There are 11 crystals of space group Pm-3m to choose from. We want one with a maximum zone-centre phonon frequency without LO shift of 538.05 cm⁻¹, give or take 10.00 cm⁻¹. We calculate one candidate at a time with PBEsol in the unnamed code.

The table below lists the bulk modulus of each candidate. These values come from earlier calculations.

| candidate | bulk modulus (GPa) |
|---|---|
| Al3InSe4 | 68.0 |
| Hf4O | 149.6 |
| Y3MgO | 73.5 |
| Sr3NiO4 | 101.9 |
| Sc3TiN4 | 234.0 |
| NbSi3N4 | 206.1 |
| TaMo3C4 | 354.6 |
| La3SnO | 77.8 |
| MgSc3O | 91.2 |
| Hf3TaC4 | 274.2 |
| Sc3ZrN4 | 231.6 |

Earlier results for crystals of space group Pm-3m show a trend. Those with a higher bulk modulus mostly have a higher maximum zone-centre phonon frequency without LO shift. I used this to choose the next candidate.

1. Our first candidate is La3SnO, with a calculated maximum zone-centre phonon frequency without LO shift of 363.34 cm⁻¹.
2. That value is too low. We move to a higher bulk modulus and take NbSi3N4, whose bulk modulus is 206.1 GPa. The result is 541.25 cm⁻¹.

The value is close enough to 538.05 cm⁻¹. This crystal is the answer.